Which of 10 films with (100) faces has a density of states near the Fermi level of 0.41 states/eV per atom, within 0.02 states/eV per atom? The density of states near the Fermi level is calculated for one candidate at a time with PBEsol in Quantum ESPRESSO 7.5. From earlier calculations, the mean nearest-neighbour distance of every candidate is already known:

| candidate | crystal structure | film | mean nearest-neighbour distance (Å) |
|---|---|---|---|
| LaRh2B2C(100) | I4/mmm | 3.9 Å | 1.855 |
| NiRuSi4(100) | C2/m | 6.2 Å | 2.329 |
| ZrTiSi2(100) | Pmn2_1 | 3.7 Å | 2.502 |
| TaNbRu2(100) | P2/m | 13.5 Å | 2.630 |
| TaNbC2(100) | C2/m | 11.1 Å | 2.160 |
| ZrHfN2(100) | Pmmn | 7.9 Å | 2.153 |
| V2Al5(100) | P4/mbm | 13.4 Å | 2.631 |
| LaSn2(100) | Cmmm | 4.5 Å | 3.087 |
| MgMnGe(100) | P4/nmm | 3.8 Å | 2.502 |
| SrNiCuAs2(100) | I-4m2 | 8.3 Å | 2.484 |

Among films with (100) faces, a larger mean nearest-neighbour distance mostly goes with a higher density of states near the Fermi level, as earlier results show. We use this to choose among the candidates.

The first candidate is ZrTiSi2(100). Its density of states near the Fermi level comes out as 0.74 states/eV per atom. The value exceeds the target, so a crystal with a smaller mean nearest-neighbour distance comes next. For LaRh2B2C(100), with 1.855 Å, the result is 0.41 states/eV per atom. This crystal meets the target of 0.41 states/eV per atom within the tolerance. The search ends here, after two runs.